Searching crystals of space group R-3 for a chosen density

The task is to find, among 10 crystals of space group R-3, one with a density of 6.2 g/cm³, give or take 0.1 g/cm³. Each candidate is calculated in turn with SevenNet-l3i5 in SevenNet. The following table lists the known mean atomic mass of each candidate:

| candidate | mean atomic mass (u) |
|---|---|
| CuSnF6 | 37.03 |
| CoCu5Sn6 | 90.74 |
| TiZnO3 | 32.25 |
| AlGaS3 | 38.58 |
| TaHO3 | 45.99 |
| AlGaO3 | 28.94 |
| La2MgCrO6 | 45.01 |
| NiMo6S8 | 59.39 |
| Sc4Ti3O12 | 27.13 |
| Na2Ca6BiSbO12 | 36.78 |

Past calculations on crystals of space group R-3 point to a trend. A higher mean atomic mass mostly comes with a higher density. This guides the choice of candidates.

The first calculation is for AlGaO3. It yields 5.1 g/cm³.

The result is too low. The next pick is TaHO3, with a higher mean atomic mass of 45.99 u. It returns 6.6 g/cm³.

By a linear estimate, the target sits at a mean atomic mass of about 41.44 u. The best match left is AlGaS3, whose mean atomic mass is 38.58 u. The calculation gives 3.5 g/cm³.

The last two results define a straight line. It reaches the target at a mean atomic mass of roughly 45.03 u. La2MgCrO6, at 45.01 u, is the nearest candidate left, and it gives 6.2 g/cm³.

The result falls within the tolerance. This is the crystal the search set out to find.